**Searching crystals with the wurtzite structure for a chosen band gap**

So here's the problem: of 9 crystals with the wurtzite structure, which one has a band gap of 1.204 eV, to within 0.080 eV? We'll compute the band gap one candidate at a time, with AM05 in Elk. Before these calculations, the crystal structures had already been relaxed with PBE. The table gives the mean atomic mass for each candidate, which we have already.

| candidate | mean atomic mass (u) |
|---|---|
| ZnS | 48.72 |
| GaP | 50.35 |
| InP | 72.90 |
| InN | 64.41 |
| GaAs | 72.32 |
| ZnTe | 96.49 |
| BN | 12.41 |
| AgCl | 71.66 |
| ZnSe | 72.18 |

Among crystals with the wurtzite structure, a higher mean atomic mass has mostly gone with a smaller band gap in earlier results, so we can use the mean atomic mass as a guide.

For the first run we take AgCl and get 1.305 eV. Too high. We go to a higher mean atomic mass and take InP, whose mean atomic mass is 72.90 u. That gives 0.488 eV. We're under the target, so the next candidate should have a lower mean atomic mass. ZnSe has 72.18 u, and it comes out at 1.166 eV. This result falls within the tolerance, which makes this crystal the one being looked for.